For Si (Pm-3m), we search for the volume per atom that brings the pressure to -4.9 GPa. A result within 0.5 GPa counts as a match. The method is PBE0, and the program is VASP 6.6.1. The runs are limited to 15.586, 16.235, 16.56 and 17.209 Å³.

We begin with a run at 16.56 Å³. It gives -1.3 GPa.

The result was too high, so the setting had to change. From physics, a smaller volume means a higher pressure. This points to 17.209 Å³, which gave -4.8 GPa.

So the target of -4.9 GPa is met within the tolerance. It took two runs.